The question here is which of 9 crystals of four elements has a volume per atom of 22.85 Å³, to within 0.50 Å³. I calculated the volume per atom of the candidates one after another with PET-OMat-S, using UPET. The following table lists the mean atomic mass, already known for every candidate.

```json
[
  {"candidate": "HfTi3Si4Ge4", "structure": "C2", "mean atomic mass (u)": 60},
  {"candidate": "LaMnSbO", "structure": "P4/nmm", "mean atomic mass (u)": 83},
  {"candidate": "VMo2Si2N5", "structure": "R3m", "mean atomic mass (u)": 37},
  {"candidate": "Cs2Rb2PCl", "structure": "R-3m", "mean atomic mass (u)": 84},
  {"candidate": "Ca2HfVO6", "structure": "P4/mmm", "mean atomic mass (u)": 41},
  {"candidate": "TiNbAl3Ni3", "structure": "R3m", "mean atomic mass (u)": 50},
  {"candidate": "Sc4Ga3BN8", "structure": "Pm", "mean atomic mass (u)": 32},
  {"candidate": "TiVWC2", "structure": "R3m", "mean atomic mass (u)": 61},
  {"candidate": "Ba2CuWO6", "structure": "I4/mmm", "mean atomic mass (u)": 62}
]
```

Earlier results for crystals of four elements show that those with a higher mean atomic mass mostly have a larger volume per atom. I used this trend to guide the choice of candidates. I began with TiVWC2 and found a volume per atom of 11.22 Å³. Since the result is below the target, the next candidate was LaMnSbO, with a higher mean atomic mass of 83 u. This gave 22.94 Å³. This matches the target of 22.85 Å³ within the tolerance, so the search ended here after two runs.